# Looking through crystals of space group P3m1 that contain nitrogen for a crystal of the right effective hole mass

Among 11 crystals of space group P3m1 that contain nitrogen, the goal is an effective hole mass of 0.509 mₑ, within 0.010 mₑ. Candidates are calculated individually with mBJ using VASP. The atomic positions and cell shapes were taken from a prior PBEsol relaxation. The band gap values below come from earlier calculations, one for each candidate.

```
candidate  band gap (eV)
YAl2InN4            2.39
Ga3InN4             1.80
ScAl2InN4           2.51
B8P7N               1.48
YScGaN3             1.73
YAlInN3             2.51
AlGaBN3             4.19
YScAlN3             1.25
AlBN2               5.66
GaAl3N4             4.39
Ga2InN3             1.52
```

Among crystals of space group P3m1 that contain nitrogen, the earlier results show a trend: a larger band gap mostly comes with a larger effective hole mass. This tells us where to look. Starting with AlBN2, the calculated effective hole mass is 0.870 mₑ. The value is above the target. A crystal with a smaller band gap is needed, so I took ScAl2InN4 (band gap of 2.51 eV), and it gives 0.761 mₑ. This is too high. Going to a smaller band gap leads to YScAlN3, at 1.25 eV, which gives 0.509 mₑ. This crystal matches the target within tolerance, which ends the search.